**Finding the biaxial strain in the (001) plane that gives LaTa2AlSe8 (C2) a chosen density**

This page records a search for the biaxial strain in the (001) plane at which the density of LaTa2AlSe8 (C2) comes to 5.78 g/cm³, with a tolerance of 0.02 g/cm³. All runs use PBE in CP2K. Any answer must be taken from the settings that can actually be run, which are 0, +1.5, +3 and +4.5 %.

At +1.5 %, the first value obtained is 5.88 g/cm³.

So far the result is too high, and we know that stretching a crystal usually lowers its density. That points to +4.5 % as the next setting. It gives 5.67 g/cm³.

A straight line through the last two runs reaches the target at about +2.9 %. The nearest available setting is +3 %, which gives 5.77 g/cm³.

This meets the target of 5.78 g/cm³ within the tolerance, so no further runs are needed.